Candidates: 8 films with (10-10) faces. Wanted: a surface energy of 2.412 J/m², allowing 0.100 J/m². Each is calculated in turn with PET-OMat-S in UPET. Earlier calculations already give the mean nearest-neighbour distance of every candidate. Listed below.

| candidate | crystal structure | film | mean nearest-neighbour distance (Å) |
|---|---|---|---|
| MgTe(10-10) | wurtzite | 11.9 Å | 2.76 |
| Ti2CN(10-10) | R-3m | 5.2 Å | 1.96 |
| Na3Sb(10-10) | P6_3/mmc | 9.3 Å | 2.99 |
| Ni3Sn(10-10) | P6_3/mmc | 13.6 Å | 2.53 |
| Ru(10-10) | hcp | 11.6 Å | 2.63 |
| InAg3(10-10) | P-3m1 | 7.8 Å | 2.90 |
| ScMn2(10-10) | P6_3/mmc | 8.4 Å | 2.48 |
| YAgPb(10-10) | P-62m | 19.6 Å | 3.00 |

Earlier results for films with (10-10) faces show that those with a larger mean nearest-neighbour distance mostly have a lower surface energy. Used this to choose the next candidate.

First candidate: YAgPb(10-10), surface energy 0.992 J/m².

The value is too low, so the next pick has a smaller mean nearest-neighbour distance. Ni3Sn(10-10), with 2.53 Å, gives 1.323 J/m².

Since the last result is too low, tried Ti2CN(10-10) (a smaller mean nearest-neighbour distance, 1.96 Å) and got 3.323 J/m².

That is above the target. Moved to a larger mean nearest-neighbour distance with ScMn2(10-10), at 2.48 Å. Result: 1.761 J/m².

Search closed without a match. Going by the results so far and the rule used to guide the search, the crystal sought should have a mean nearest-neighbour distance between 1.96 Å and 2.48 Å, but none of the untried candidates falls in that range. Closest result: ScMn2(10-10), at 1.761 J/m².